Finding the thickness of a film with (100) faces that gives AuPS4 (I-4) its desired minimum direct gap

At which thickness of a film with (100) faces does the minimum direct gap of AuPS4 (I-4) reach 0.58 eV, within 0.05 eV? Calculations with PBE in the unnamed plane-wave code are used to answer this question. Calculations are available only at the following settings: 6.6, 9.8, 13.1 and 16.4 Å.

A first calculation at 16.4 Å yields 0.26 eV. Since the first run already used an extreme setting and its result came out too low, there was no choice about the direction of the next step. That step was 13.1 Å, with a result of 0.57 eV. The result falls within the tolerance, which concludes the search.